# Selecting from crystals of four elements by effective electron mass

Among 11 crystals of four elements, which has an effective electron mass of 0.337 mₑ, within 0.030 mₑ? We calculate the effective electron mass for one candidate after another with SCAN in GPAW. These calculations start from structures relaxed with PBEsol. Values of minimum direct gap for the candidates, known from earlier calculations, are given in the table.

```
candidate           minimum direct gap (eV)
Sc2InBiO6 (Cm)                          3.0
Na2TaNbO6 (Fm-3m)                       2.4
Cs2TaNbO6 (Fm-3m)                       2.0
ZnCdHgTe3 (P3m1)                        0.3
Ga2In4As3P3 (Cm)                        0.6
BaSi2PbO6 (Amm2)                        3.8
Al2BAs2P (P3m1)                         0.9
Sc2GaInO6 (Cm)                          3.4
Al2CuAgSe4 (I-4)                        1.4
Mg4TeSeS2 (P3m1)                        1.9
Cs2YAgCl6 (P4/mmm)                      2.7
```

The choice is guided by a trend seen in earlier results for crystals of four elements: a larger minimum direct gap mostly comes with a larger effective electron mass.

1. The first run concerns Al2CuAgSe4 and gives 0.147 mₑ.
2. This is too low, so a crystal with a larger minimum direct gap is tried next: Cs2TaNbO6, whose minimum direct gap is 2.0 eV. It gives 0.432 mₑ.
3. From the last two results, a linear estimate gives a minimum direct gap of roughly 1.8 eV. Among the candidates left, Mg4TeSeS2 is nearest with 1.9 eV. The result is 0.254 mₑ.

The search stops here after three runs. The rule and the data collected up to this point place the minimum direct gap of the wanted crystal between 1.9 eV and 2.0 eV, and none of the remaining candidates falls in that range. Of all results, Mg4TeSeS2's value of 0.254 mₑ came closest.